# CoNi3B2 (Fmm2): adjusting strain along [001] under uniaxial stress to reach a chosen uniaxial stress

This section searches for the strain along [001] under uniaxial stress that brings the uniaxial stress of CoNi3B2 (Fmm2) to -7.010 GPa, within 0.700 GPa. All runs use PET-OMat-S in UPET. The calculations are possible at -2, -1, +1 and +2 % and at no other setting.

We start at +2 % and obtain 6.108 GPa. The current value is too high, and more stretching needs more tensile stress. The next setting is therefore -1 %. It returns -3.537 GPa. A straight line through the last two runs reaches the target at about -2.1 %. The nearest available setting is -2 %, which gives -7.255 GPa. Since the value is within the tolerance, the search ends.